# Which of the crystals of four elements has the desired band gap?

Out of 12 crystals of four elements, we look for a crystal whose band gap comes to 8.0 eV, allowing 0.2 eV. Its band gap is computed candidate by candidate with HSE06@PBE in GPAW. Before these calculations, the crystal structures had been relaxed with a different method, namely PBE. For each candidate, the mean atomic mass is known in advance, as shown in the following table.

| candidate | structure | mean atomic mass (u) |
|---|---|---|
| Sr3BAsO3 | P6_3/mmc | 49.6 |
| Sr2ZrSnO6 | P4/mbm | 48.1 |
| Y3ZnTlAs4 | P-43m | 92.9 |
| MgPbSeS | Pmm2 | 85.6 |
| RbPb2PBr2 | P-6m2 | 115.1 |
| Al3GaB2As6 | Cm | 51.8 |
| RbKGeF6 | P3m1 | 34.6 |
| AlGa2In3P6 | P31m | 58.1 |
| Ba3Zr2HfO9 | Cmmm | 61.1 |
| GaInBi2O6 | P-6m2 | 69.8 |
| CsPbI2Cl | P4/mmm | 125.9 |
| Sr2TaAlO6 | Fm-3m | 47.9 |

In earlier results for crystals of four elements, a higher mean atomic mass has mostly been accompanied by a smaller band gap. We use this trend to decide which of the candidates to examine.

For the first candidate, Y3ZnTlAs4, the band gap is found to be 1.4 eV. Because the last value is too low, the next candidate should have a lower mean atomic mass. RbKGeF6, at 34.6 u, is chosen and yields 8.1 eV. This is within the tolerance around the target of 8.0 eV, so the crystal sought has been found.